Finding the pressure that gives MgCoO2 (R-3m) a chosen mean nearest-neighbour distance

For MgCoO2 (R-3m), the mean nearest-neighbour distance depends on the pressure. The search seeks a mean nearest-neighbour distance of 2.105 Å, within 0.002 Å. The calculations use LAMMPS 22 Jul 2025 with rigid-ion Morse. Runs can be made at 0, 2, 4, 6 and 8 GPa only.

At 0 GPa, the first result is 2.120 Å. The result so far was too high. Since pressure usually brings the atoms closer together, the next run used 4 GPa. It gave 2.104 Å. The value is within the tolerance of the target, so the search stopped.